The target is a mean nearest-neighbour distance of 2.4503 Å for GaAs (zinc blende), with a tolerance of 0.0020 Å. The pressure is varied, and each setting is calculated with PBEsol in ABINIT 10.8.3. Only the values 0, 1, 2 and 3 GPa can be sampled in the calculations.

The first run, at 2 GPa, gives 2.4292 Å.
The last value was too low. It is known that pressure usually brings the atoms closer together. This points to 0 GPa as the next setting. The run gave 2.4512 Å.
This value is close enough to the target. The search is complete after two runs.